Task: find the biaxial strain in the (001) plane at which the minimum direct gap of Ca2In2O5 (Ima2) reaches 2.19 eV, within 0.01 eV. Calculations with HSE06@PBE in GPAW answer this. Structures come from an earlier relaxation with PBE. The available settings are -1, -0.5, 0, +0.5 and +1 %, and nothing in between can be run.

A first calculation at 0 % returns 2.26 eV.

That is too high. One run cannot show which way to go, so a second one follows at −1 %. It gives 2.32 eV.

A straight line through the last two runs reaches the target near +1.17 %. The nearest available setting is +1 %, which gives 2.19 eV.

That is within the tolerance of the target, so the search ends.